This section describes how I searched for the pressure at which the lattice parameter a of SnPb3S4 (Cmmm) equals 8.1379 Å within 0.0100 Å, with calculations at the PBEsol level in VASP. Only 0, 2, 4 and 6 GPa can be used as settings.

Starting at 0 GPa, I obtain 8.2935 Å. I found the value to be too high. As pressure usually shortens the lattice parameters, the next setting to try was 4 GPa, and it gave 8.1314 Å. This falls within the tolerance, which ends the search after two runs. Interpolated between the calculated points, the setting for exactly 8.1379 Å is roughly 3.84 GPa.